Which of 8 sheets that contain tin has an effective hole mass of 1.100 mₑ within 0.100 mₑ? To answer this, candidates were calculated one after another using rVV10 as implemented in the unnamed code. Each candidate's band gap is already known from earlier calculations, and the values are tabulated as follows.

| candidate | form | band gap (eV) |
|---|---|---|
| Sn4Se7S | single layer | 0.64 |
| MgGeSn2O4 | 2 layers | 1.46 |
| SnS2 | single layer | 1.43 |
| FeSn2C6N6 | single layer | 3.43 |
| GeSnF4 | single layer | 3.91 |
| SnPb5O6 | single layer | 2.23 |
| PtSn2Se3S3 | 2 layers | 0.80 |
| GeSnSeS | 4 layers | 0.69 |

Previous results for sheets that contain tin show a general tendency for the effective hole mass to be larger when the band gap is larger, and candidates were chosen with this in mind. We began with Sn4Se7S, obtaining an effective hole mass of 0.370 mₑ. The value lies below the target. The next candidate, PtSn2Se3S3, has a larger band gap of 0.80 eV and yields 0.433 mₑ. Being below the target, this result points to a larger band gap. SnS2, with 1.43 eV, was therefore calculated next and gives 0.486 mₑ. Since the result is too low, a candidate with a larger band gap was selected, namely MgGeSn2O4 (1.46 eV), which gives 1.558 mₑ. The search ended without success. Judging from the values already computed and from the rule by which candidates were chosen, a suitable crystal would have its band gap in the range 1.43 eV to 1.46 eV. No remaining candidate meets this condition. Of those calculated, MgGeSn2O4 came closest, at 1.558 mₑ.